## Search for the biaxial strain in the (0001) plane that gives GeSb2Se4 (R-3m) a target in-plane stress

At which biaxial strain in the (0001) plane does GeSb2Se4 (R-3m) have an in-plane stress of -0.084 GPa? A deviation of up to 0.030 GPa is accepted. The search uses PBEsol calculations run in the unnamed plane-wave code. No runs can be made at settings other than -1.5, -0.75, +0.75 and +1.5 %.

The first run is made at +1.5 %. It gives 0.316 GPa. The current value is too high. It is known that more stretching needs more tensile stress. The next setting is chosen on that basis. The run uses +0.75 %. It gives 0.115 GPa. The direction was right. The step was too short. A run at -0.75 % follows and gives -0.094 GPa. The target of -0.084 GPa is met within the tolerance. The search stops here. Interpolating between the runs gives about -0.678 % for exactly -0.084 GPa.